For Ga2AsP (R3m), I look for the strain along [11-20] under uniaxial stress at which the minimum direct gap comes to 0.691 eV, within 0.005 eV, using PBE in the unnamed code. The available runs cover 0, +0.5, +1 and +1.5 %, with nothing in between.

At 0 %, the first run comes out at 0.729 eV. The first run was made at an extreme of the available settings, and the value obtained was too high. Only the settings on one side therefore remain, and +1 % is taken next. It gives 0.656 eV. The linear estimate from the last two runs puts the target at about +0.52 %. At +0.5 %, the closest setting I can use, the value is 0.694 eV. It falls within the tolerance, which ends the search after three runs.